# Search among crystals that contain copper for a crystal with a prescribed volume per atom

Among 9 crystals that contain copper, one with a volume per atom of 13.39 Å³, within 0.80 Å³, was sought. The volume per atom was calculated for one candidate at a time with MACE at the MACE-MPA-0+D3(BJ) level. The mean atomic mass, already known for each candidate, is listed in the following table.

| candidate | structure | mean atomic mass (u) |
|---|---|---|
| NbCuO3 | R3c | 40.89 |
| AlIn2Cu3O6 | C2/m | 45.27 |
| ScIn2Cu3O6 | C2/m | 46.77 |
| CuI | P3m1 | 95.22 |
| CsCuO | Cmcm | 70.82 |
| Mn2CuSbSe4 | Cm | 76.38 |
| K2CuBiBr6 | Fm-3m | 83.01 |
| Cu2HgGeS4 | I-42m | 66.07 |
| K2CuBiI6 | Fm-3m | 111.21 |

In earlier results for crystals that contain copper, candidates with a higher mean atomic mass mostly showed a larger volume per atom as well. The search is directed accordingly.

The first candidate was CsCuO, for which a volume per atom of 24.98 Å³ was obtained. Since the last result was too high, a candidate with a lower mean atomic mass was taken. For AlIn2Cu3O6 (45.27 u), 12.65 Å³ was obtained. This crystal is therefore the one that was sought, and the search is ended.